### Finding the uniaxial strain along z that gives Ru (hcp) the wanted energy above the undeformed crystal

Using r2SCAN in the unnamed code, we look for the uniaxial strain along z at which Ru (hcp) has an energy above the undeformed crystal of 2.4 meV/atom, give or take 0.8 meV/atom. The workflow supports runs at +0.5, +1, +1.5, +2, +2.5 and +3 % and at no other settings.

We start at +1.5 %, which gives 6.2 meV/atom. With the value too high at this point, the physics helps: the energy rises as the crystal is deformed further. Following that, the next setting is +1 %, which gave 2.8 meV/atom. This is close enough to the target of 2.4 meV/atom, and the search ends after two runs.